A survey of films with (100) faces for a chosen ionisation energy

We search among 8 films with (100) faces for one whose ionisation energy equals 7.2 eV to within 0.1 eV. Each candidate is calculated in turn, using PBE in CP2K 2026.2. It should be kept in mind that the geometries come from a prior relaxation with PBEsol. Each candidate's band gap is available from earlier calculations, and the table that follows sets these values side by side.

```
candidate      crystal structure                    film  band gap (eV)
RuWO4(100)               P-42_1m                   4.8 Å          0.174
Al2O3(100)                  C2/m                   5.7 Å          4.296
In2O3(100)                  Pbcn                  12.0 Å          0.997
GaInTe5(100)                 I-4                  15.9 Å          0.900
Y2Sc3N5(100)                   –  10 Å, Y at the surface          0.279
Sc3Al2N5(100)               C2/m                  13.2 Å          0.931
BaSrTiO4(100)               I4mm                   9.8 Å          1.727
AlGaO3(100)                 C2/m                   5.8 Å          3.122
```

Earlier results for films with (100) faces show that those with a larger band gap mostly have a higher ionisation energy as well. This trend guides the choice of which candidate to try next.

Taking In2O3(100) first, we obtain 5.9 eV.

The result falls short of the target. We therefore choose BaSrTiO4(100), with its larger band gap of 1.727 eV, and the calculation gives 3.7 eV.

BaSrTiO4(100) brings the value further from the target, contrary to the guide. The band gap is therefore not all that counts, and the search continues. Being below the target, the result points toward a larger band gap, so we calculate Al2O3(100) (4.296 eV) and find 7.2 eV.

This crystal is therefore the one the search was looking for.